At what strain along [1-100] under uniaxial stress does the minimum direct gap of Si3Sn (P3m1) reach 0.20 eV, to within 0.02 eV? This is answered with a series of mBJ+SOC calculations in VASP. Before these calculations, all structures had been relaxed with r2SCAN. No intermediate settings are available, as runs are limited to 0, +1.2, +2.4 and +3.6 %.

The first run, at 0 %, gives 0.56 eV.

The first run used a setting at the end of the available range, and its result was too high. Only settings on one side therefore remain, and the next to try is +2.4 %, which gives 0.35 eV.

Drawing a straight line through the two most recent points suggests about +4.1 %. The closest setting that can be used is +3.6 %, yielding 0.20 eV.

That is within the tolerance of the target value, and no further runs are needed.